Target: a volume per atom of 16.84 Å³ ± 0.03 Å³ for PtS2 (CdI2 type). Setting varied: uniaxial strain along z. Method: PBE+D3(BJ) in the unnamed code. Runs are available only at -3, -2.5, -2, -1.5, -1, -0.5, 0, +0.5, +1.5 and +2.5 %.

Run 1 at +1.5 %: 17.52 Å³.

Because stretching a crystal usually gives it more volume, a value that is too high calls for a move toward -1.5 %. That run gives 17.01 Å³.

A straight line through the last two runs reaches the target at about -2.50 %. The nearest available setting, -2.5 %, gives 16.83 Å³.

The value falls inside the tolerance, and the search ends here.